Calculations with BLYP+D4 in the unnamed plane-wave code are used to determine the biaxial strain in the (001) plane at which LaAlO3 (cubic perovskite) attains a minimum optical phonon frequency of 126.77 cm⁻¹, to within 2.00 cm⁻¹. At our disposal are runs at the settings 0, +0.75, +1.5 and +2.25 % and at no others, and it is within this set that the answer has to be found.

Starting at 0 %, one obtains 149.01 cm⁻¹. The search began at an end of the available settings, where the result proved too high. With every remaining option on the opposite side, the natural next step was +1.5 %, and it produced 127.93 cm⁻¹. The result falls within the tolerance of the target, and the search is complete after two runs.